Among 10 crystals of space group Fd-3m, we look for one whose Debye temperature equals 332.9 K to within 8.0 K. The Debye temperature is calculated with r2SCAN in VASP 6.6.1, one candidate after another.

The following table summarises the mean nearest-neighbour distance for all candidates, as obtained in earlier calculations.

| candidate | mean nearest-neighbour distance (Å) |
|---|---|
| ZrS2 | 2.571 |
| HfS2 | 2.543 |
| WS2 | 2.420 |
| SnTe2 | 2.968 |
| TaW | 2.796 |
| Nb | 2.862 |
| MnO2 | 1.905 |
| Co | 2.416 |
| NbW | 2.793 |
| TiS2 | 2.427 |

Among crystals of space group Fd-3m, a larger mean nearest-neighbour distance has mostly gone together with a lower Debye temperature in earlier results. We use this trend to decide which candidate to try next.

1. We start with TiS2, whose Debye temperature comes out as 401.8 K.
2. Since the result is too high, ZrS2 comes next. Its mean nearest-neighbour distance of 2.571 Å is larger. The calculation gives 330.5 K.

This crystal thus meets the target of 332.9 K within the tolerance, and the search is complete after two runs.